# Search among crystals of space group R-3m for a target Young's modulus

The task is to find which of 8 crystals of space group R-3m has a Young's modulus of 432.94 GPa, within 20.00 GPa. The Young's modulus is calculated for one candidate at a time, with PBEsol in the unnamed plane-wave code.

The table shows the volume per atom for each candidate. These values were obtained in earlier calculations.

```json
[
  {"candidate": "Al2AsP", "volume per atom (Å³)": 16.974},
  {"candidate": "Y2C", "volume per atom (Å³)": 22.306},
  {"candidate": "NaSbTe2", "volume per atom (Å³)": 30.890},
  {"candidate": "Sc2SeS", "volume per atom (Å³)": 18.346},
  {"candidate": "Zr3NbC2N2", "volume per atom (Å³)": 11.816},
  {"candidate": "Cd2HgO3", "volume per atom (Å³)": 14.931},
  {"candidate": "ScHfN2", "volume per atom (Å³)": 11.254},
  {"candidate": "MgGa3Ni4", "volume per atom (Å³)": 12.190}
]
```

For crystals of space group R-3m, earlier results link volume per atom and Young's modulus. A higher value of one mostly comes with a lower value of the other. The choice of candidates follows this.

The first run is for Al2AsP. It gives 125.30 GPa. This is below the target. The next crystal is ScHfN2, whose volume per atom of 11.254 Å³ is smaller. It gives 442.96 GPa. The result matches the target of 432.94 GPa within the tolerance. The search ends with this crystal.